Locating the biaxial strain in the (0001) plane at which Li4AgF5 (R-3m) attains a required mean nearest-neighbour distance

This section describes a search for the biaxial strain in the (0001) plane at which the calculated mean nearest-neighbour distance of Li4AgF5 (R-3m) equals 2.1195 Å within 0.0020 Å. All runs used PBE as implemented in VASP. Runs are available at 0, +1, +2 and +3 % and at no other settings.

A calculation at 0 % gives a value of 2.0871 Å.

Given that stretching a crystal usually moves its atoms apart, and that the value found so far is too low, the search continues at +2 %. The result there is 2.1080 Å.

A straight line through the last two runs reaches the target at about +3.1 %. The nearest available setting is +3 %, which gives 2.1185 Å.

As this falls within the tolerance, the search stops, having taken three runs in total.